This section looks for a minimum direct gap of 0.96 eV, to within 0.10 eV, among 11 crystals of space group R-3c that contain oxygen. The minimum direct gap of each candidate is computed separately with PBEsol in VASP. The geometries were taken from an earlier relaxation with PBE. Each candidate's mean atomic mass is known beforehand and is given here.

```
candidate,mean atomic mass (u)
Ba4HfO6,75
In2O3,56
InBO3,35
LuScO3,54
Y2O3,45
GaBO3,26
ScBO3,21
LiNbO3,30
Rh2O3,51
AlBO3,17
Sc2O3,28
```

Earlier results for crystals of space group R-3c that contain oxygen show that those with a higher mean atomic mass mostly have a smaller minimum direct gap. This trend guides the choice of candidates.

The first candidate is AlBO3, with a minimum direct gap of 5.82 eV.

This lies above the target. With its higher mean atomic mass of 56 u, In2O3 is calculated next and gives 0.98 eV.

This crystal satisfies the tolerance and is the one looked for, and the search concludes after two runs.